The task is to find which of 11 crystals of four elements comes to a minimum direct gap of 4.2 eV, allowing 0.1 eV. The candidates are calculated with GLLB-SC in GPAW, one at a time. For the relaxation of the crystal structures, r2SCAN was used, a different method from the one behind these values. Before the search starts, the mean atomic mass of each candidate is known. The values are given below.

```
candidate,structure,mean atomic mass (u)
Mg2SiSnN4,C2,31.4
Y2AlBN4,Cm,34.0
CaZnHgS3,P3m1,67.0
Mg2Zn2SeS3,P3m1,44.3
Mg3HgSe2S2,Cm,61.9
Mg2Cd3Hg3Se8,P222,101.2
YGaIn2N4,Pm,55.5
MgCd2Te2Se,P3m1,97.2
HgPb3Se2S2,Cm,130.5
Cd4Te2SeS,P-42m,102.0
ZnCdSn2O6,R3,51.1
```

Among crystals of four elements, the minimum direct gap has mostly been found to decrease as the mean atomic mass becomes higher in earlier results, so this helped decide which candidate to try next.

Starting with Mg2Cd3Hg3Se8, the minimum direct gap comes out as 1.2 eV. The result lies below the target, so Mg2SiSnN4 is tried next, as its mean atomic mass is lower (31.4 u). It gives 4.1 eV. With this value inside the tolerance, this crystal is the one that was looked for.